# Li2AgSn (F-43m): finding the right pressure for a target volume per atom

At which pressure does the volume per atom of Li2AgSn (F-43m) come to 13.728 Å³, give or take 0.200 Å³? We answer this with PBEsol runs in VASP. The available settings are limited to 0, 5, 10 and 20 GPa, and the answer must be sought among these.

Starting point 0 GPa, result 17.015 Å³. With the value too high and knowing that pressure lowers the volume per atom, we step over to 5 GPa. That run gives 15.760 Å³.

Drawing a straight line through the last two points puts the target near 13.1 GPa. So next is 10 GPa: 14.886 Å³. From a straight line through the two latest results, the target should be near 16.6 GPa. At 20 GPa, the closest option, the result is 13.686 Å³. That is within the tolerance, so the search stops here after four runs.